A target mean nearest-neighbour distance among crystals of space group Imma

The aim is to find, among 8 crystals of space group Imma, one whose mean nearest-neighbour distance comes to 2.7821 Å, within 0.0300 Å. I ran PET-MAD-S 1.6 in UPET for one candidate at a time. Each candidate is listed below with its mean atomic mass, known in advance.

\begin{tabular}{lr}
\hline
candidate & mean atomic mass (u) \\
\hline
ZrAlAu & 105.1 \\
Mg2TiO4 & 22.9 \\
Mg2ZrO4 & 29.1 \\
LaGaO3 & 51.3 \\
Mg2HfO4 & 41.6 \\
Si4Sn & 46.2 \\
InTl & 159.6 \\
MgCuHg & 96.1 \\
\hline
\end{tabular}

Earlier results show that, among crystals of space group Imma, a higher mean atomic mass mostly goes with a larger mean nearest-neighbour distance. This guided which candidate I tried next.

1. I calculated InTl first. The result was 3.3917 Å.
2. Too high. I picked ZrAlAu next, with a lower mean atomic mass of 105.1 u, and obtained 2.7908 Å.

That matches the target of 2.7821 Å within the tolerance, which makes this crystal the one sought. The search took two runs.